**Progress on screening crystals of four elements by refractive index**

Among 10 crystals of four elements, we are looking for a refractive index of 2.355, within 0.020, calculating one candidate after another with PBEsol in VASP. We already have the band gap for all candidates from earlier work, as follows.

| candidate | structure | band gap (eV) |
|---|---|---|
| CsPH2O4 | P2_1 | 5.307 |
| Ca2SiGeO6 | Fm-3m | 2.096 |
| Hf2GeSnO8 | Cmmm | 1.935 |
| LuYAl2O6 | R3 | 4.083 |
| YScTa2O8 | P2 | 4.133 |
| Sr2TaAlO6 | Fm-3m | 3.586 |
| MgZnFeH6 | F-43m | 1.921 |
| Mg2ZrTiO6 | I4/m | 2.530 |
| ZrHf2TiO8 | I-42m | 3.349 |
| HfSnPb2O6 | I4mm | 2.364 |

We lean on earlier results for crystals of four elements, in which a larger band gap mostly goes together with a lower refractive index. We began with YScTa2O8, whose refractive index comes out at 2.216. Too low. Going to a smaller band gap, we tried Sr2TaAlO6 (3.586 eV) and got 2.099. The result for Sr2TaAlO6 moved away from the target, against the rule of thumb, so the band gap is not all that matters. We carry on with the search. Since we fell short, the next candidate is Mg2ZrTiO6, whose band gap is smaller at 2.530 eV. It comes out at 2.338. That matches the target of 2.355, so this crystal is our answer and the search is done.